Shortest interatomic distance of GaSb (zinc blende) as a function of shear strain ε_xy

The runs below seek the shear strain ε_xy at which GaSb (zinc blende) has a shortest interatomic distance of 2.675 Å, within 0.001 Å. All of them were carried out with PBE in the unnamed code. Calculations in this data set can be run only at 0, +0.29, +0.57, +0.86, +1.14, +1.43, +1.71 and +2 %, and no intermediate settings are available.

A first calculation at +0.86 % returns 2.684 Å. The value is above the target. Since one run alone does not tell in which direction to go, a second one follows at +1.43 %, giving 2.679 Å.

From a straight line through the previous two points, the target should lie at about +1.89 %. The run at +2 %, the closest setting available, returns 2.675 Å. With 2.675 Å at +2 %, the target is met, after three runs in total.